## The lattice parameter a of GaInSbAs (Pmm2) and the pressure needed to hit the target

The question was what pressure brings the lattice parameter a of GaInSbAs (Pmm2) to 4.2629 Å, give or take 0.0070 Å. I searched for the answer with PET-OMat-S in UPET 0.3.1. The settings available to me are 0, 1.5, 3, 4.5 and 6 GPa, and nothing in between.

I began with 0 GPa, which gave 4.3656 Å. The value so far was too high. Since pressure usually shortens the lattice parameters, I knew which side to go to, and the next run at 1.5 GPa gave 4.3216 Å.

A linear estimate from the two latest runs gives about 3.5 GPa. The nearest available setting is 3 GPa, and there the result was 4.2826 Å. The direction was right but the step too small, so the next run was at 4.5 GPa, which gave 4.2483 Å. I could not find a setting within the tolerance. The target, 4.2629 Å, lies between what I got for 3 GPa and for 4.5 GPa, which are next to each other in the list. 4.5 GPa is closer, with 4.2483 Å, and linear interpolation suggests the target would be reached near 3.9 GPa.